The biaxial strain in the (0001) plane at which the mean nearest-neighbour distance of MgCdTeS (P3m1) reaches 2.5668 Å, within 0.0010 Å, is sought by calculations with PBE+D3(BJ) in SIESTA 5.4.2. Runs are possible only at the following settings: 0, +1, +2 and +3 %.

A value of 2.5707 Å results from the initial run at +2 %. Because stretching a crystal usually moves its atoms apart, and the value so far is too high, the search was moved to 0 %. A value of 2.5575 Å was found. A linear estimate from the last two runs places the target at about +1.4 %. The run is made at +1 %, the nearest available setting, and gives 2.5644 Å. Neither +1 % nor +2 % gives a result within the tolerance, although the target of 2.5668 Å lies between them and no setting exists between the two. The best of them is +1 %, at 2.5644 Å. A straight line between their results meets 2.5668 Å at about +1.4 %.